Goal: the share of Te replaced by Se at which the lattice parameter a of Zn3CdTe4 (P-43m) reaches 5.76 Å, within 0.02 Å. Calculations use Stillinger-Weber in LAMMPS. The choice is limited to 0, 25, 50, 75 and 100 %. Runs at other settings are not possible.

Starting point: 75 %. Result: 5.88 Å.

The value lies above the target. A second run at 100 % should show the direction. It gives 5.76 Å. This is within the tolerance. The search ends here.